## Finding the thickness of a film with (100) faces that gives WMoSi4 (C2/m) a chosen mean nearest-neighbour distance

For WMoSi4 (C2/m), the mean nearest-neighbour distance depends on the thickness of a film with (100) faces. The search seeks a mean nearest-neighbour distance of 2.526 Å, within 0.003 Å. The calculations use UPET 0.3.1 with PET-MAD-S 1.6. Calculations are available only at 3.9, 7.8, 11.7 and 15.6 Å.

A first calculation at 15.6 Å yields 2.553 Å.

A result that is too high at an extreme setting leaves settings on one side only. The search therefore continued with 7.8 Å. This run gave 2.528 Å. The value is within the tolerance of the target, so the search stopped.